Among 11 crystals of three elements, we look for one whose band gap is 4.91 eV, to within 0.20 eV. Each candidate is calculated separately with HSE06@PBE, using GPAW 26.7.0. All structures had first been relaxed with PBEsol, and the calculations were then done on those structures.

We already know the mean atomic mass of each crystal, and the table gives these values.

```
candidate,structure,mean atomic mass (u)
Ag6HgCl8,Fm-3m,75.4
In6AsP5,P3m1,76.6
CdGeN2,R-3m,53.3
Rb3As5O9,P31m,45.6
Rb3Au3Sb2,R-3m,136.4
BiSbSe3,Pnma,113.5
ZnPdP4,Pc,49.3
LiNbF6,R-3,26.7
MgNb2O6,P2_12_12,34.0
B12SbP,R3m,20.2
NaAlH4,P4_2/nmc,9.0
```

Earlier results for crystals of three elements show that those with a higher mean atomic mass mostly have a smaller band gap. We use this to guide the choice of candidates. We begin with CdGeN2, which gives 1.24 eV. That lies below the target, so we look for a lower mean atomic mass. The choice is NaAlH4, whose mean atomic mass is 9.0 u, and the result is 4.72 eV. With this, the target of 4.91 eV is met, and the search among the crystals ends.